### Finding the pressure that gives TiCu (P4/nmm) the maximum zone-centre phonon frequency without LO shift I want

Which pressure brings the maximum zone-centre phonon frequency without LO shift of TiCu (P4/nmm) to 316.8 cm⁻¹, within 0.9 cm⁻¹, can be answered with PBE calculations in VASP, and that is what was done here. The calculations can only be done at 0, 1.5, 3 and 6 GPa, not at values in between.

The search begins at 0 GPa, which gives 297.9 cm⁻¹. The first run used the setting at the very end of the range, and its result was too low, so the search continued with the settings on the only side left, beginning with 1.5 GPa. It gave 302.7 cm⁻¹. Following a linear estimate based on the last two runs, the target lies near 5.9 GPa. The nearest available choice, 6 GPa, gives 316.6 cm⁻¹. This is close enough to 316.8 cm⁻¹: 6 GPa gives 316.6 cm⁻¹, found in three runs.

Here is the full list of runs, in the same order as I went through them above.

```
pressure (GPa)  max. phonon at Γ, no LO shift (cm⁻¹)
0                                              297.9
1.5                                            302.7
6                                              316.6
```